### Tuning the film height of HfTe2 (single layer) by biaxial strain in its plane

At which biaxial strain in its plane does the film height of HfTe2 (single layer) reach 3.499 Å, within 0.005 Å? PBE calculations in the unnamed plane-wave code answer this. The entries for this crystal cover 0, +1, +2 and +3 % and no other settings.

The search begins at 0 % with a result of 3.535 Å.

Because the first run, at the end of the range, gave too high a value, all remaining candidates lie on one side. The next is +1 %, with a result of 3.499 Å.

The result lies within the tolerance, and the search stops here.